### Finding the biaxial strain in its plane that gives MgCdCl4 (single layer) the wanted minimum direct gap

At which biaxial strain in its plane does the minimum direct gap of MgCdCl4 (single layer) reach 3.763 eV, within 0.008 eV? We answer this with calculations using LDA in FLEUR MaX-R8.1. A different method, PBE, was used earlier to relax the crystal structures. Only the settings 0, +0.8, +1.6 and +3.2 % can be used for the runs, so we have to pick from this list.

We start at 0 % and get 3.924 eV.

Here is what we know so far: the first run used the end of the range, and its value is too high. The remaining settings all lie on one side of it. Trying +0.8 % next, we get 3.890 eV.

Following a straight line through the last two runs, the target should be at about +3.79 %. So we try +3.2 %, the nearest available setting, and get 3.768 eV.

So the answer is +3.2 %, where the value is 3.768 eV. That took three runs in all.